For SrY2Si2 (P4mm), the strain along [001] under uniaxial stress giving a transverse strain of −0.340 % within 0.070 % is located with PBE calculations in GPAW. Calculations can be carried out only at -2, -1, +1 and +2 %.

The calculation at −2 % yields 0.693 %. It is known that a crystal that is stretched in one direction usually shrinks across it. With the current value too high, −1 % was therefore chosen next, and 0.346 % was obtained.

The linear estimate based on the last two runs is +1.0 %. Taking the nearest available setting, +1 %, yields −0.341 %. With this, −0.340 % is matched within the tolerance after three runs, and the search is closed.